Finding a crystal with a set volume per atom among crystals of space group Pmmn

Which of these 16 crystals of space group Pmmn has a volume per atom of 21.01 Å³, to within 0.60 Å³? We work through them one at a time with LDA in CP2K 2026.2. We have the mean atomic mass for all candidates in hand. Here it is.

\begin{tabular}{lr}
\hline
candidate & mean atomic mass (u) \\
\hline
MgZnO2 & 30.4 \\
TiIN & 62.9 \\
CoNiSi4 & 38.3 \\
NiSi & 43.4 \\
CrSBr & 54.7 \\
InSb & 118.3 \\
KAgBr2 & 76.7 \\
CrBrO & 49.3 \\
AlCu & 45.3 \\
CdSnSbI & 119.9 \\
AlSb & 74.4 \\
GaSBr & 60.6 \\
TiBrO & 47.9 \\
CuTe & 95.6 \\
NiSBr & 56.9 \\
ZrBrN & 61.7 \\
\hline
\end{tabular}

For crystals of space group Pmmn, earlier results show a volume per atom that is mostly larger where the mean atomic mass is higher. We let this guide which candidate to try.

We start with InSb, which gives 26.49 Å³. The result is above the target. We move to a lower mean atomic mass and pick CuTe (95.6 u), which gives 22.05 Å³. To bring the value down we choose a lower mean atomic mass: KAgBr2 has 76.7 u and gives 26.93 Å³. The value for KAgBr2 moved the wrong way, which shows that the mean atomic mass is not the whole story. We keep going. To bring the value down we choose a lower mean atomic mass: CrBrO has 49.3 u and gives 16.45 Å³. A linear estimate from the last two results points to a mean atomic mass of about 61.2 u. The closest remaining candidate is ZrBrN, at 61.7 u. It gives 20.48 Å³. This is within the tolerance, so the search ends with this crystal after five runs.